The task is to pick, from 13 crystals that contain magnesium, a crystal with a maximum zone-centre phonon frequency without LO shift of 575.8 cm⁻¹ within 10.0 cm⁻¹. We calculate the maximum zone-centre phonon frequency without LO shift with PET-MAD-S 1.6 in UPET, one candidate at a time. The following table gives the bulk modulus of the candidates, as found in earlier calculations.

| candidate | structure | bulk modulus (GPa) |
|---|---|---|
| Mg3Cd5SeS7 | R3m | 58.12 |
| MgCdPb2O6 | R3 | 131.36 |
| MgZn3HgS5 | R3m | 66.16 |
| Mg2Zn3SeS4 | R3m | 64.61 |
| MgSiAsP | R3m | 56.78 |
| MgSn2P2 | R-3m | 42.64 |
| Mg2Cd2HgSe5 | R3m | 47.62 |
| Mg4SnN4 | P-43m | 116.27 |
| MgCuSe2 | P-6m2 | 60.17 |
| MgHf3N4 | Pm-3m | 243.52 |
| MgZn2CdS4 | Pm | 66.43 |
| Mg2Cd3Te4S | Cm | 39.95 |
| Mg2Cd3Te3Se2 | Cm | 40.92 |

Earlier results help here. Among crystals that contain magnesium, those whose bulk modulus is higher mostly have a maximum zone-centre phonon frequency without LO shift that is higher, and this guides the choice.

1. Starting with MgZn3HgS5, we obtain 393.8 cm⁻¹.
2. That falls short, so a crystal with a higher bulk modulus is next. For MgCdPb2O6, with a bulk modulus of 131.36 GPa, we find 571.0 cm⁻¹.

That settles the search: this crystal is the one that was looked for.